This workflow searches 12 crystals that contain barium for an elastic constant C33 of 180.99 GPa, accepting results within 9.00 GPa. Each candidate is calculated in turn with PET-OMat-S in UPET. The candidates and their volume per atom, as found in earlier calculations, are as follows.

```json
[
  {"candidate": "Ba2CeCrS6 (P4/mmm)", "volume per atom (Å³)": 26.2},
  {"candidate": "Ba2NaLiSb2 (P-62m)", "volume per atom (Å³)": 34.4},
  {"candidate": "BaZrAl2O6 (P4/mmm)", "volume per atom (Å³)": 10.8},
  {"candidate": "BaGa4Cu3 (P4/mmm)", "volume per atom (Å³)": 19.3},
  {"candidate": "Ba2Pd4Sb3P (P4mm)", "volume per atom (Å³)": 25.0},
  {"candidate": "Ba2TiTaO6 (P4/mmm)", "volume per atom (Å³)": 13.7},
  {"candidate": "BaCrSb2 (I4/mmm)", "volume per atom (Å³)": 31.2},
  {"candidate": "BaGa4Au3 (P4/mmm)", "volume per atom (Å³)": 22.4},
  {"candidate": "BaSrMg4 (P6_3mc)", "volume per atom (Å³)": 32.4},
  {"candidate": "BaGa4Ag3 (P4/mmm)", "volume per atom (Å³)": 22.8},
  {"candidate": "BaSrPt2P2 (P-3m1)", "volume per atom (Å³)": 23.5},
  {"candidate": "BaCaMo2O8 (I-4)", "volume per atom (Å³)": 15.5}
]
```

The search draws on a trend seen in earlier results for crystals that contain barium, where a larger volume per atom mostly comes with a lower elastic constant C33.

The calculation for BaCaMo2O8, the first candidate, yields an elastic constant C33 of 84.14 GPa. Too low. The next choice is BaZrAl2O6, whose volume per atom of 10.8 Å³ is smaller, and it yields 315.44 GPa. The last two results, joined by a straight line, indicate a volume per atom of around 13.5 Å³. The closest candidate still available is Ba2TiTaO6 (13.7 Å³). Its result is 257.37 GPa. The search ends here without a match. On the basis of the results so far and the rule guiding the search, the wanted crystal should have a volume per atom between 13.7 Å³ and 15.5 Å³, but none of the candidates not yet calculated falls in that range. The closest result was that of Ba2TiTaO6, at 257.37 GPa.